Sought: which of 14 films with (001) faces that contain carbon has a work function of 4.24 eV, within 0.05 eV. The work function is calculated with PBEsol in Quantum ESPRESSO, one candidate at a time. Earlier calculations give the following values of mean nearest-neighbour distance for the candidates.

| candidate | crystal structure | film | mean nearest-neighbour distance (Å) |
|---|---|---|---|
| W2C(001) | Pbcn | 10.4 Å | 2.0798 |
| TaNbC2(001) | – | 9 Å, Nb at the surface | 2.1309 |
| Zr3CN2(001) | Immm | 4.9 Å | 2.2300 |
| Nb3CN2(001) | Immm | 18.8 Å | 2.1487 |
| Hf3C2N(001) | Immm | 9.7 Å | 2.2093 |
| HfNb2CN2(001) | Immm | 4.7 Å | 2.1568 |
| Sr2AuC(001) | – | 10 Å, Au at the surface | 2.6525 |
| Ta3V2C5(001) | Immm | 23.0 Å | 2.1353 |
| Ti4VCN4(001) | Immm | 14.9 Å | 2.0536 |
| ZrC(001) | rock salt | 14.0 Å | 2.2882 |
| ZrTaC2(001) | – | 9 Å, Zr at the surface | 2.2135 |
| LaC2(001) | I4/mmm | 16.3 Å | 1.7184 |
| HfTaC2(001) | – | 9 Å, Hf at the surface | 2.2026 |
| GeC(001) | rock salt | 8.7 Å | 2.1157 |

The choice was guided by earlier results for films with (001) faces that contain carbon: where the mean nearest-neighbour distance is larger, the work function is mostly smaller.

The search starts with Hf3C2N(001), for which a work function of 3.90 eV is obtained.

Below target, so the next candidate has a smaller mean nearest-neighbour distance: W2C(001) at 2.0798 Å, giving 4.03 eV.

The result is too low, so a crystal with a smaller mean nearest-neighbour distance is taken next: Ti4VCN4(001), with 2.0536 Å. It gives 3.39 eV.

The rule of thumb fails for Ti4VCN4(001): its result lies further from the target. The mean nearest-neighbour distance therefore does not decide alone. More candidates follow. To bring the result up, LaC2(001) is calculated next, with a smaller mean nearest-neighbour distance of 1.7184 Å. It gives 4.21 eV.

With this, a crystal matching the target of 4.24 eV is identified. The search ends here.